Adjustment of strain along [010] under uniaxial stress to reach the required volume per atom of CaMnTe2 (C2/m)

Target: a volume per atom of 28.336 Å³ for CaMnTe2 (C2/m), tolerance 0.010 Å³. Variable: strain along [010] under uniaxial stress. Calculations: PBE in VASP 6.6.1. The accessible settings are limited to -2.25, -1.5, -0.75 and 0 %.

Starting at 0 %, the calculation gives 28.530 Å³.

Status: too high. Because stretching a crystal usually gives it more volume, the search moves to −1.5 %, which yields 28.337 Å³. This satisfies the tolerance, so no further runs are needed. Total: two runs.